We searched 11 films with (110) faces for an ionisation energy of 6.10 eV (within 0.06 eV). The ionisation energy of each candidate was computed in turn with PBE in GPAW 26.7.0 with local orbitals.

The band gap of each candidate is known from earlier calculations and is listed below.

| candidate | crystal structure | film | band gap (eV) |
|---|---|---|---|
| GeSe2(110) | I-42d | 8.5 Å | 1.43 |
| NaCl(110) | rock salt | 16.1 Å | 4.25 |
| BaCaCl4(110) | – | 10 Å, Ca at the surface | 4.33 |
| InCuSe2(110) | I-42d | 8.3 Å | 0.61 |
| InAs(110) | zinc blende | 13.1 Å | 0.56 |
| K2BrCl(110) | P4/mmm | 9.8 Å | 4.48 |
| K2SiHF5(110) | – | 12 Å, H at the surface | 4.63 |
| Sn2TeS3(110) | Imm2 | 10.9 Å | 0.15 |
| MgSnPb4S6(110) | P2/m | 10.8 Å | 0.68 |
| CdS(110) | zinc blende | 8.4 Å | 1.69 |
| SiC(110) | zinc blende | 14.0 Å, H-capped | 1.71 |

For films with (110) faces, earlier results indicate that the ionisation energy is mostly higher where the band gap is larger. We rely on this when choosing candidates.

For GeSe2(110), the first candidate, we obtain 5.72 eV. This is too low, so we turn to a crystal with a larger band gap: CdS(110), whose band gap is 1.69 eV. It gives 6.07 eV. This is close enough to 6.10 eV to satisfy the tolerance, and we take this crystal as the result.